The question is which of 8 crystals that contain hydrogen reaches an effective electron mass of 0.289 mₑ within 0.009 mₑ. Calculations with r2SCAN in VASP 6.6.1 address one candidate at a time. Before these calculations, all structures had been relaxed with PBE. Band gap from earlier calculations, by candidate:

```
candidate            band gap (eV)
AlTlH4 (P4/mmm)               0.41
Na2InAgH4O4 (I-42m)           0.75
LaH3O3 (P6_3/m)               4.17
Na2HCl (P4/mbm)               3.34
NaTeH6O6F (R3)                4.19
CsRbP2H4O8 (Pm)               5.62
AlTlH4 (C2/c)                 1.52
Li2HCl (P4/mbm)               3.43
```

For crystals that contain hydrogen, earlier results indicate that band gaps and effective electron masses mostly rise together. Candidates are chosen accordingly.

1. The search begins with Na2InAgH4O4, which gives 0.649 mₑ.
2. Too high. Next is AlTlH4 (P4/mmm), with the smaller band gap of 0.41 eV, giving 0.285 mₑ.

This crystal matches the target of 0.289 mₑ. The search ends after two runs.